We want the electron affinity of ZnSe (zinc blende) to be 4.075 eV, give or take 0.040 eV. The setting we change is the thickness of a film with (110) faces. Each run is a PBE+D3 calculation in SIESTA. Keep the available settings in mind. They are 4, 8, 11.9 and 15.9 Å, and nothing in between.

At 8 Å, the first run gives 3.784 eV.

We are below the target, but one run gives no direction. The second run, at 4 Å, gives 3.245 eV.

The last change went the wrong way. So we switch sides and run at 15.9 Å. The result is 4.099 eV.

Good, that is within the tolerance. No more runs are needed.

Here are all the runs from above, in the order in which they were done.

```
thickness (Å)	electron affinity (eV)
8	3.784
4	3.245
15.9	4.099
```